Al3Ga3Sb4As2 (Cm): setting the band gap by biaxial strain in the (100) plane

Calculations in GPAW with PBEsol are used here. They should find the biaxial strain in the (100) plane at which Al3Ga3Sb4As2 (Cm) reaches a band gap of 0.347 eV, within 0.010 eV. The choice of settings is fixed. Calculations can be done at -2.4, -1.6, -0.8 and 0 %, and at no other values.

We start at −1.6 %. The result is 0.265 eV. The result is too low. One run says nothing about direction. So −2.4 % is tried. The result is 0.165 eV.

Next comes a linear estimate. The last two runs point to about −0.94 %. At −0.8 %, the closest setting, the result is 0.350 eV. The result matches 0.347 eV within the tolerance. We stop here.